To find the pressure at which the density of MgSnTeSe (P-6m2) comes to 4.30 g/cm³ (within 0.01 g/cm³), I did a series of r2SCAN+rVV10 calculations with VASP 6.6.1. Only 0, 0.5, 1 and 1.5 GPa are available as settings for these runs.

The run at 0 GPa came first, with 4.10 g/cm³.

With the current value too low, and given that pressure raises the density, the sensible next step was 1 GPa. It produced 4.24 g/cm³.

Drawing a straight line through the last two results puts the target near 1.43 GPa, so I went to the closest setting, 1.5 GPa, and got 4.30 g/cm³.

This lands close enough to the target of 4.30 g/cm³, and the search ended after three runs.